## A worked search: elastic constant C33 across crystals of space group R-3m that contain silicon

We have 11 crystals of space group R-3m that contain silicon. We want one with an elastic constant C33 of 308.8 GPa, give or take 7.0 GPa. Each candidate is calculated in turn, using PBEsol in the unnamed code. Each candidate's formation energy is known from earlier calculations. The table lists them.

```
candidate	formation energy (eV/atom)
CoNi2IrSi8	-0.521
SiSn	0.224
ZrNiSi4	-0.486
ZrSi5N8	-0.980
ZrMoSi2	-0.297
TiNiSi4	-0.426
TiTaSi2	-0.314
HfNiSi4	-0.429
ZrTaSi2	-0.436
Si4Ge	0.009
TaNiSi4	-0.282
```

Here a rule from crystals of space group R-3m that contain silicon helps. As the formation energy goes up, the elastic constant C33 mostly goes down in these crystals. We choose accordingly.

We start with ZrSi5N8. The result is 497.7 GPa. Above the target, so the next candidate should have a higher formation energy. ZrTaSi2, at −0.436 eV/atom, gives 177.0 GPa. From a straight line through the last two results, we expect the target near a formation energy of −0.660 eV/atom. Among those left, CoNi2IrSi8 is nearest, with −0.521 eV/atom. There we get 306.4 GPa. That is our crystal. In total we made three runs.